Our task is to find the biaxial strain in the (0001) plane at which InTe (P6_3/mmc) has a density of 5.80 g/cm³, within 0.01 g/cm³. Calculations with PBE+D3(BJ), run in Quantum ESPRESSO, will answer it. Only the settings -3.6, -2.4, -1.2 and 0 % are open to calculation, and no values in between can be tried.

At 0 %, the starting point, the result is 5.71 g/cm³. So far the value is too low. Physics gives a clear hint here: stretching a crystal usually lowers its density. Following that hint, we move to -2.4 % and obtain 5.91 g/cm³.

A linear estimate from the last two runs puts the target near -1.1 %. The nearest setting we can use is -1.2 %, and it gives 5.80 g/cm³. This is within the tolerance, and the search ends here after three runs.